The question here: at what strain along [0001] under uniaxial stress does the density of MoSnS4 (P-6m2) reach 4.709 g/cm³, within 0.010 g/cm³? We answer it with PBE+D3(BJ) calculations in VASP. Calculations can be done at 0, +1.5, +3 and +4.5 % and at no other settings.

A first run at 0 % comes out at 4.881 g/cm³. The current value is too high. From physics, stretching a crystal usually lowers its density, so the search moves on to +1.5 %. The result is 4.814 g/cm³. Drawing a straight line through the last two results, we expect the target at about +3.9 %. At +4.5 %, the nearest setting we can use, the result is 4.682 g/cm³. The runs at +1.5 % and +4.5 % fall on either side of the target. A run at +3 %, in between, gives 4.748 g/cm³. The results for the neighbouring settings +3 % and +4.5 % bracket 4.709 g/cm³, but both fall outside the tolerance. The nearest is +4.5 %, at 4.682 g/cm³. If we interpolate in a straight line, the target sits at about +3.9 %.